**Finding the share of Bi replaced by As at which Mg3Bi2 (C2/m) reaches a target longitudinal speed of sound**

To locate the share of Bi replaced by As at which Mg3Bi2 (C2/m) attains a longitudinal speed of sound of 5.089 km/s within 0.090 km/s, we performed PBEsol calculations in VASP 6.6.1 at several settings. The setup permits computations at 0, 50, 75 and 100 %, and no further settings are included in the series.

Starting at 50 %, we obtain 3.792 km/s. The result lies below the target. One run alone does not reveal the direction in which to move, so we try 0 % next and obtain 3.203 km/s. The direction of the last step proved wrong, so a run on the other side, at 75 %, follows. It gives 4.216 km/s.

Moving on in the same direction, as the last step did not go far enough, we calculate at 100 % and obtain 5.095 km/s. That is close enough to the target, so the search stops at this point, having taken four runs. Interpolation between the results places the exact value of 5.089 km/s at about 99.8 %.